At which biaxial strain in the (100) plane does the band gap of Ge3Sn3N8 (Pm) reach 0.41 eV? We allow a tolerance of 0.01 eV and find the answer with PBE calculations in GPAW 26.7.0. To answer this, we work with a short list of settings: 0, +0.75, +1.5 and +2.25 %. No other settings can be used for the runs.

The first run, at 0 %, gives 0.54 eV. With +0.75 %, the next run gives 0.52 eV. We chose this setting because the first run, made at one end of the range, gave a value that was too high, which leaves only the settings on one side.

We are closer now, though not yet there. Continuing the same way to +1.5 % gives 0.48 eV. The last two runs define a straight line, and that line reaches the target near +2.81 %. The closest setting on offer is +2.25 %. It gives 0.41 eV. This is within the tolerance, so we stop. In total the search needed four runs.